The question here is at which biaxial strain in the (0001) plane the density of ScZnInO4 (R3m) reaches 5.119 g/cm³, within 0.008 g/cm³. We answer it with SevenNet-l3i5 calculations in SevenNet. You can choose from 0, +1, +2 and +3 %. Other settings cannot be run.

Our first setting is 0 %, which gives 5.239 g/cm³.

So far the value is too high, and stretching a crystal usually lowers its density. That points to +2 % as the next setting, and it gives 5.124 g/cm³. Since the value is within the tolerance, the workflow stops at this point.